**LiAlSi (half-Heusler): strain normal to the plane against biaxial strain in the (110) plane**

For LiAlSi (half-Heusler), the strain normal to the plane is to be brought to −1.326 % within 0.100 % by choosing the biaxial strain in the (110) plane. Runs use MACE-MPA-0 in MACE 0.3.16. The choice is restricted to -2, -1, +1 and +2 %.

At −2 %, the first calculation gives 1.369 %. The value so far is too high. Since a crystal that is stretched in a plane usually gets thinner across it, the next setting is −1 %, on the side this points to. It gives 0.673 %.

The last two runs, joined by a straight line, point to about +1.9 %. The run is made at +2 %, the nearest setting, and gives −1.268 %. This is close enough, and the search ends.